Finding the pressure that gives BaLiAs (P-6m2) a chosen isotopically pure lattice thermal conductivity at 300 K

The aim here is an isotopically pure lattice thermal conductivity at 300 K of 3.6 W/(m K) for BaLiAs (P-6m2), to within 0.1 W/(m K), by adjusting the pressure. Each trial is a calculation with PBEsol in GPAW. It helps to keep in mind that the calculations cover just 0, 0.5, 1 and 1.5 GPa, and nothing beyond these settings.

We begin at 0 GPa, which gives 3.3 W/(m K). The first run already used a setting at one end of the available range, and its result came out too low. That leaves only settings on one side to try, so the next run uses 1 GPa. It gives 4.0 W/(m K). A straight line through the last two runs reaches the target at about 0.43 GPa. The nearest available setting is 0.5 GPa, which gives 3.6 W/(m K). That result lies within the tolerance, and the search ends here, after three runs.